The mean nearest-neighbour distance of ZrTiTa2Si2 (Amm2) is to be brought to 2.550 Å, within 0.002 Å, by choosing the pressure. Each run is an LDA calculation in VASP 6.6.1. We may carry out runs at 0, 3, 6, 9 and 12 GPa and at no intermediate or additional settings.

We start at 0 GPa and obtain 2.588 Å. The value so far is too high. Since pressure usually brings the atoms closer together, the next setting to try is 6 GPa, which gives 2.568 Å.

A straight line through the last two runs reaches the target at about 11.4 GPa. The nearest available setting is 12 GPa, which gives 2.550 Å. The result agrees with the target of 2.550 Å within the tolerance, so no further runs are needed.